The exercise asked at which biaxial strain in the (001) plane the volume per atom of Pb2SO5 (C2/m) reached 16.404 Å³, within 0.040 Å³. Calculations with PW91 in VASP were used to answer it. The available settings were -1, 0, +1 and +2 %, and no calculations were made between or beyond them.

At 0 %, the first calculation gave 16.283 Å³. The result so far was too low. Since stretching a crystal usually gives it more volume, the next run used +2 %, which gave 16.720 Å³.

Treating the last two results as lying on a straight line gave an estimate of about +0.6 %, so the next run was made at +1 %, yielding 16.498 Å³. The settings 0 % and +1 % were neighbours, and the target of 16.404 Å³ lay between their results. Neither result fell within the tolerance, so the search ended without a match. The closer of the two was +1 %, with 16.498 Å³. A straight line between the two results reached the target at about +0.6 %.